The task is to find, among 13 crystals of space group P3m1 that contain phosphorus, a crystal whose minimum direct gap is 0.409 eV, with a tolerance of 0.030 eV. Each candidate is calculated in turn using LDA in Quantum ESPRESSO. Before these calculations, the structures were relaxed with PBEsol. As a guide, the table below shows the mean atomic mass of each candidate, known beforehand.

| candidate | mean atomic mass (u) |
|---|---|
| Al2BP3 | 26.28 |
| Ga2InP3 | 57.86 |
| AlIn3AsP3 | 67.41 |
| GaInP2 | 61.62 |
| GaBP2 | 35.62 |
| Ga3As2P | 65.00 |
| AlGa2As2P | 57.87 |
| Al2GaP3 | 36.10 |
| Al3BAs2P2 | 37.94 |
| AlGa3AsP3 | 50.50 |
| Al2GaSbP2 | 51.23 |
| Al2GaAs2P | 50.75 |
| Al3GaAs2P2 | 45.31 |

For crystals of space group P3m1 that contain phosphorus, previous results indicate that the minimum direct gap is mostly smaller where the mean atomic mass is higher. The search makes use of this when choosing the next crystal.

The search begins with Al3BAs2P2, for which the calculation gives 0.587 eV.

That is too high, so the next candidate is a crystal with a higher mean atomic mass: AlGa3AsP3, whose mean atomic mass is 50.50 u. It gives 0.932 eV.

With AlGa3AsP3 the value moved in the wrong direction, which shows that mean atomic mass does not decide everything. The search continues. Since the value exceeds the target, the next candidate should have a higher mean atomic mass. This is Ga3As2P, at 65.00 u, which yields 0.609 eV.

Since the value exceeds the target, the next candidate should have a higher mean atomic mass. This is AlIn3AsP3, at 67.41 u, which yields 0.428 eV.

Since this agrees with 0.409 eV, the crystal sought has been found, after four runs.